## Screening crystals that contain silicon by longitudinal speed of sound

The aim is to find, among 12 crystals that contain silicon, one with a longitudinal speed of sound of 4.443 km/s, within 0.200 km/s. Candidates are calculated one by one with MACE-MPA-0 in MACE.

Known mean atomic mass of the candidates:

| candidate | mean atomic mass (u) |
|---|---|
| Pd2PtIrSi2Ge2 (Pm) | 100.20 |
| Sc2Si2O7 (C2/m) | 23.46 |
| HfSiS4 (I4_1/amd) | 55.80 |
| Mg3Si2GeP3N3 (P31m) | 28.05 |
| Ni3IrSi8 (Cmmm) | 49.41 |
| Si8Ge3C5 (I-4m2) | 31.41 |
| ZrHf3Si4 (Pc) | 92.38 |
| NbFeCoSi (F-43m) | 58.94 |
| Nb4WSi (P4/mcc) | 97.26 |
| Zr2SiN4 (spinel) | 38.08 |
| TiSiN2O (Cc) | 23.99 |
| LiCdAgSiS4 (I-4) | 47.94 |

In earlier results for crystals that contain silicon, mean atomic mass and longitudinal speed of sound mostly move in opposite directions. A candidate with a higher mean atomic mass is therefore expected to have a lower longitudinal speed of sound.

For NbFeCoSi, the first candidate, the longitudinal speed of sound comes out as 6.907 km/s.

Since the value is too high, Pd2PtIrSi2Ge2 is tried next for its higher mean atomic mass of 100.20 u. It gives 4.627 km/s.

This is the crystal that was looked for, so the search ends.